The question here is at which biaxial strain in the (0001) plane the strain normal to the plane of ZrWC2 (P-6m2) comes within 0.1 % of 0.7 %. I answered it with PBEsol calculations in the unnamed code. Only the settings -2, -1, +1 and +2 % are open to calculation here.

My first run was at +2 %, and the result is −0.7 %. The current value is too low. From physics, a crystal that is stretched in a plane usually gets thinner across it. The next setting is therefore −1 %, and there the value is 0.4 %.

A straight line through the two latest runs points to about −1.8 %. The nearest available setting is −2 %, where I obtained 0.7 %. The result meets the target of 0.7 % within the tolerance, so the search ends after three runs.